The question was at which biaxial strain in the (001) plane the mean nearest-neighbour distance of TaNb2CN2 (Imm2) reaches 2.15 Å, within 0.01 Å. It was answered by calculations with PBEsol in VASP. Only -3, -1.5, 0, +1.5 and +3 % are available as settings for these runs.

A value of 2.17 Å was obtained from the first run, at 0 %. It is known that stretching a crystal usually moves its atoms apart. With the current value too high, the search was therefore moved to -3 %, where 2.12 Å was found. A linear estimate from the last two runs puts the target at about -1.2 %, so the nearest setting available, -1.5 %, was used next. It gave 2.14 Å. The target of 2.15 Å is met within the tolerance, so no further runs were needed.